# A search among crystals with the rock-salt structure for a given volume per atom

The goal was to identify which of 13 crystals with the rock-salt structure has a volume per atom of 30.736 Å³ to within 1.000 Å³. For this purpose, the volume per atom was calculated with MACE-MPA-0+D3(BJ) in MACE, one candidate after another.

Each candidate's mean atomic mass was known beforehand and is given in the table below.

| candidate | mean atomic mass (u) |
|---|---|
| CdS | 72 |
| CsI | 130 |
| CaS | 36 |
| CsCl | 84 |
| MgS | 28 |
| SrS | 60 |
| ZnS | 49 |
| LiBr | 43 |
| LiCl | 21 |
| KCl | 37 |
| SrSe | 83 |
| LiI | 67 |
| BaS | 85 |

Earlier results for crystals with the rock-salt structure link a higher mean atomic mass to a larger volume per atom in most cases, and this tendency served as a guide in choosing among them.

We began with CdS, for which the calculation yields 20.049 Å³. This is below the target, so we turned to a crystal with a higher mean atomic mass, namely BaS (85 u), which gives 32.754 Å³. A straight line through the last two results puts the target at a mean atomic mass of about 83 u. Of those left, SrSe comes nearest (83 u), and it gives 30.075 Å³. With agreement within the tolerance, this crystal is the one sought, found after three runs.